Which of 10 crystals of two elements has a shear modulus of 12.3 GPa, within 2.0 GPa? We compute the shear modulus one candidate at a time with PET-OMAD-S in UPET 0.3.1.

Below are the volumes per atom of the candidates, as found in earlier calculations.

```
candidate    structure  volume per atom (Å³)
LaAl2      cubic Laves                  21.6
BaPb              Cmcm                  40.2
CaAs3             C2/m                  22.2
LiPd3       Cu3Au type                  13.9
MgS          NiAs type                  17.5
ZnIn              C2/m                  20.3
TiB          rock salt                  11.3
RbN2            I4/mmm                  21.7
Nb3Rh            Pm-3n                  16.7
TiMo              Cmmm                  15.4
```

The choice is guided by earlier results for crystals of two elements: where the volume per atom is larger, the shear modulus is mostly lower.

First up is LiPd3: 53.3 GPa.

Too high. Next is CaAs3, with the larger volume per atom of 22.2 Å³, giving 27.2 GPa.

Above the target, hence BaPb next, whose volume per atom of 40.2 Å³ is larger. Result: 11.3 GPa.

This lies close enough to the target of 12.3 GPa, which makes this crystal the answer.